# Si2Ge3Sn3 (P3m1): reaching a target lattice parameter a by varying the pressure

Search for Si2Ge3Sn3 (P3m1): at what pressure is the lattice parameter a equal to 4.0726 Å, within 0.0080 Å? Each run is a PET-OMat-S calculation in UPET. Runs are available only at 0, 1.5, 3 and 6 GPa.

First run: 0 GPa, giving 4.2264 Å. Current value: too high. It is known that pressure usually shortens the lattice parameters. That points to 3 GPa, which gives 4.1372 Å. By a straight line through the last two results, the target lies near 5.2 GPa. So the next run is at 6 GPa. It gives 4.0680 Å. That is close enough to 4.0726 Å. Search done after three runs.